To see at which biaxial strain in the (110) plane InP (zinc blende) attains a density of 4.495 g/cm³, within 0.010 g/cm³, we run a sequence of calculations with GFN1-xTB in tblite. The calculations are limited to a fixed set of settings, namely -2, -1, 0, +1 and +2 %, and no values in between are available.

A first run at 0 % yields 4.540 g/cm³.

The value so far is too high. Since stretching a crystal usually lowers its density, the next setting should lie on the side this indicates, and so we take +2 %, which gives 4.438 g/cm³.

From a linear estimate based on the last two runs, the target should lie near +0.9 %. The run at +1 %, as close as the settings allow, gives 4.490 g/cm³.

This result is within the tolerance, so the search is finished.